For Ag (R-3m), I searched for the strain along [1-100] under uniaxial stress that gives a uniaxial stress of 2.786 GPa within 0.300 GPa, using PBEsol in VASP 6.6.1. The setting can only take the values -3, -1.5, +1.5 and +3 %.

First run, at +1.5 %: 1.607 GPa. The value so far is too low. Since more stretching needs more tensile stress, the next setting to try is +3 %, which gives 2.811 GPa. That is within the tolerance of the target, so the search stops here after two runs.